### Density of Pb2TeSeO6 (Pm) as a function of strain along [010] under uniaxial stress

The aim of this series of runs is to find the strain along [010] under uniaxial stress at which the density of Pb2TeSeO6 (Pm) reaches 7.42 g/cm³, within 0.01 g/cm³. Each run is a PBEsol calculation in VASP 6.6.1. Because runs are possible only at -3, -2, -1 and 0 %, any setting outside this list lies beyond what the data set can address.

The initial run is made at 0 % and gives 7.35 g/cm³.

The value so far was too low, and since stretching a crystal usually lowers its density, the search moved to −1 %, which gave 7.39 g/cm³.

A straight line through the last two runs reaches the target at about −1.8 %. The nearest available setting is −2 %, and the run there gives 7.42 g/cm³.

That result lies close enough to the target of 7.42 g/cm³, and no further runs were needed.